For GaInN2 (Pm) I look for the share of Ga replaced by Al at which the volume per atom comes to 13.382 Å³, within 0.030 Å³, using SevenNet-0 calculations in SevenNet 0.13.0. For this question I work with the settings 0, 25, 50, 75 and 100 % only, because those are the ones at which a run can be done.

At 0 % I obtain 13.831 Å³. My first run used a setting at one end of the range, and the value came out too high. That leaves settings on one side only, so I try 50 % next, which gives 13.526 Å³.

If the value changed linearly, the target would be reached at about 74 %. The closest available setting is 75 %. It gives 13.363 Å³. With 13.363 Å³ at 75 %, I have reached 13.382 Å³ within the tolerance, after three runs in total.